The aim is to identify which of 14 films with (111) faces has a surface energy of 0.55 J/m² within 0.07 J/m². Candidates are calculated one after another with SevenNet-0 in SevenNet. Earlier calculations provide the mean nearest-neighbour distance for each candidate. These values are collected below.

| candidate | crystal structure | film | mean nearest-neighbour distance (Å) |
|---|---|---|---|
| La3In(111) | Cu3Au type | 5.9 Å | 3.3321 |
| BaF2(111) | fluorite | 3.6 Å | 2.6967 |
| Cu3Au(111) | Cu3Au type | 6.4 Å | 2.6296 |
| Li2Te(111) | antifluorite | 11.3 Å | 2.7895 |
| Fe3Si(111) | Cu3Au type | 6.2 Å | 2.4906 |
| Mg3Pd(111) | Cu3Au type | 12.0 Å | 2.8406 |
| In2Pt(111) | antifluorite | 18.7 Å | 2.7944 |
| CoCu3(111) | Cu3Au type | 8.2 Å | 2.5087 |
| Ir(111) | fcc | 15.5 Å | 2.6926 |
| Ru(111) | fcc | 8.7 Å | 2.6609 |
| SrBi3(111) | Cu3Au type | 11.5 Å | 3.3954 |
| Al(111) | fcc | 16.2 Å | 2.8361 |
| Au(111) | fcc | 11.8 Å | 2.9495 |
| Cu(111) | fcc | 4.2 Å | 2.5540 |

Earlier results for films with (111) faces show that those with a larger mean nearest-neighbour distance mostly have a lower surface energy. This is used to guide the choice of candidates. A first calculation is made for Cu3Au(111), yielding 1.09 J/m². The last result exceeds the target. A candidate with a larger mean nearest-neighbour distance is therefore calculated: Al(111) (2.8361 Å), which yields 0.59 J/m². This crystal is therefore accepted as the one looked for, and the search is concluded.